Which of 10 crystals that contain barium has a band gap of 0.4 eV, within 0.1 eV? The band gap is calculated for one candidate at a time, with PBEsol in VASP 6.6.1.

Earlier calculations give the formation energy of each candidate. The table lists these values.

```
candidate    structure  formation energy (eV/atom)
Ba3Zr3In2C2      P-4m2                      0.0707
BaSrZrHfO6      P4/nmm                     -3.4311
Ba2TaBiO6          R-3                     -2.6265
Ba2SiGeF12        C2/m                     -3.3424
BaSrNiAsO6       F-43m                     -1.8604
Ba4BiPO           I4mm                     -1.5105
BaIn2Si2O8         P-3                     -2.4153
BaLaCd10          Pmmm                     -0.1894
BaFe2S3           Cmcm                     -1.0767
Ba2Cu2O3          C2/m                     -1.7306
```

We choose candidates using a trend in earlier results for crystals that contain barium. In these, the band gap is mostly smaller when the formation energy is higher. First, BaFe2S3 is calculated. The result is 0.0 eV. Since the value is too low, we move to a lower formation energy. The candidate is Ba4BiPO (-1.5105 eV/atom), which gives 0.5 eV. This crystal is the one we looked for. The search ends here.